This workflow searches 11 crystals of space group I-4m2 for a volume per atom of 25.9 Å³, accepting results within 0.7 Å³. Each candidate is calculated in turn with r2SCAN in VASP 6.6.1. For all candidates, the mean atomic mass is available in advance:

```
candidate     mean atomic mass (u)
In3As2N                         85
Ti2SiGeO8                       27
PdPtSi                         110
MgCd2Se3                        81
Hf2SiGeO8                       49
ZrHfO4                          56
RbHg2AsSe                      128
Zr2SiGeO8                       34
ScGeSbTe2Se2                    93
Al3Sb2P                         59
BaCuRuAs2                       90
```

The search draws on a trend seen in earlier results for crystals of space group I-4m2, where a higher mean atomic mass mostly comes with a larger volume per atom.

For the first candidate, MgCd2Se3, the result is 28.0 Å³. Too high. The next choice is Al3Sb2P, whose mean atomic mass of 59 u is lower, and it yields 26.2 Å³. With this result inside the tolerance, the crystal sought has been found.